The task is to pick from 11 crystals of four elements the one whose formation energy comes within 0.100 eV/atom of -1.201 eV/atom. Calculations with SevenNet-l3i5 in SevenNet are run for one candidate at a time. The table below gives the mean atomic mass of each candidate, which is known in advance.

\begin{tabular}{lr}
\hline
candidate & mean atomic mass (u) \\
\hline
Cu2Ir2W3Mo (Pm) & 144.88 \\
In6Sb3As2P (P31m) & 102.92 \\
SrSn2PbO6 (I-42m) & 62.82 \\
AlInAsP (P3m1) & 61.92 \\
Li2Pd3SeO8 (R-3m) & 38.58 \\
Hf2Sn2Pb3C3 (R3m) & 125.20 \\
ZrAg2PbTe4 (Cmm2) & 128.07 \\
BaCaZr2O6 (Cmmm) & 45.59 \\
Sr2TiSnO6 (Pmm2) & 43.78 \\
LaYAl2O6 (P-3m1) & 37.78 \\
Zr2Hf3C4N (R3m) & 78.00 \\
\hline
\end{tabular}

To guide the choice, we use what earlier results for crystals of four elements show, namely that a higher mean atomic mass usually comes with a higher formation energy.

The search opens with Hf2Sn2Pb3C3, whose formation energy is 0.954 eV/atom. Since the result is too high, we choose SrSn2PbO6, whose mean atomic mass of 62.82 u is lower. The calculation gives -1.799 eV/atom. From a linear estimate through the last two results, the target should lie at a mean atomic mass near 76.37 u. Of the candidates still open, Zr2Hf3C4N at 78.00 u is nearest. It gives -1.145 eV/atom. Zr2Hf3C4N meets the target with -1.145 eV/atom, after three runs.